Screening point defects in crystals that contain gallium for change in volume per atom

This entry seeks, among 13 point defects in crystals that contain gallium, one with a change in volume per atom of 3.0 %, within 0.2 %. The change in volume per atom is calculated for one candidate at a time with PBEsol in GPAW.

Earlier calculations give the distance to the site's neighbours of each candidate, as listed below.

```
candidate,crystal structure,defect,mean distance to neighbours (Å)
LiGaSe2,Pna2_1,"I-doped, cell of 32 atoms",2.8036
AlGaIn2Sb4,I-42m,"Zn-doped, cell of 32 atoms",2.6166
Ga2CuAgSe4,I-4,"Pb-doped, cell of 32 atoms",2.8710
KGa3,F222,"Pb-doped, cell of 24 atoms",2.9174
Ga4SbAs3,P3m1,"In-doped, cell of 32 atoms",2.6462
Ga2CdSe4,I-4,"Au-doped, cell of 35 atoms",2.5605
AlGa5As6,P3m1,"Zn-doped, cell of 48 atoms",2.4243
Ga2GeS,I-42d,"Si-doped, cell of 32 atoms",2.3971
Al2GaSb3,P3m1,25% Zn,2.6099
AlGa2Sb2As,P3m1,"Ge-doped, cell of 24 atoms",2.4536
Ga2SbAs,P3m1,"Si-doped, cell of 36 atoms",2.4081
GaInAs2,Cm,"Cd-doped, cell of 24 atoms",2.5891
TaGa3,I4/mmm,"Ge-doped, cell of 36 atoms",2.8178
```

In earlier results for point defects in crystals that contain gallium, crystals whose distance to the site's neighbours is larger mostly had a larger change in volume per atom. The search follows this rule within the family.

1. Starting with Al2GaSb3 with 25% Zn gives −1.4 %.
2. The value is below the target. A candidate with a larger distance to the site's neighbours, Pb-doped KGa3 at 2.9174 Å, gives 3.7 %.
3. The last two points, taken on a straight line, suggest a distance to the site's neighbours of about 2.8752 Å. The best remaining match is Pb-doped Ga2CuAgSe4, with 2.8710 Å, and its result is 5.1 %.
4. Against expectation, the result for Pb-doped Ga2CuAgSe4 moves away from the target, so distance to the site's neighbours is not the only influence. With the result too high, In-doped Ga4SbAs3 is chosen for its smaller distance to the site's neighbours of 2.6462 Å. It returns 1.3 %.
5. Joining the two latest results by a straight line points to a distance to the site's neighbours of roughly 2.7468 Å. I-doped LiGaSe2, with 2.8036 Å, is nearest among those left and yields 3.0 %.

This crystal matches the target of 3.0 % and is the one that was looked for. The search ends after five runs.